Search of crystals that contain oxygen for a specified value of mean nearest-neighbour distance

From a set of 11 crystals that contain oxygen, a crystal with a mean nearest-neighbour distance of 1.44 Å is sought, with a tolerance of 0.02 Å. The mean nearest-neighbour distance is computed for one candidate at a time using MACE-MPA-0 in MACE.

The following table lists the candidates and their known mean atomic mass.

| candidate | mean atomic mass (u) |
|---|---|
| CsSbP2O8 (P-3) | 37 |
| KTi2BiO6 (P4/mmm) | 44 |
| HfTiO4 (C2/m) | 48 |
| SrCaNbGaO6 (I-4) | 39 |
| LaNbGe2O8 (I-4m2) | 42 |
| ZrTiO4 (F-43m) | 34 |
| GeC2O6 (C222) | 21 |
| K2NaNb3O9 (P3m1) | 35 |
| BaCaNb2O6 (Amm2) | 46 |
| Sr2HfTaO6 (C2/m) | 63 |
| K2HfRuO6 (Fm-3m) | 45 |

In earlier results for crystals that contain oxygen, those with a higher mean atomic mass have mostly shown a larger mean nearest-neighbour distance. The search makes use of this relation when selecting candidates. The search begins with KTi2BiO6. Its mean nearest-neighbour distance is calculated to be 2.11 Å. Since the result exceeds the target, the next candidate should have a lower mean atomic mass. GeC2O6, at 21 u, is selected and yields 1.43 Å. This is the crystal that was sought, and the search concludes here.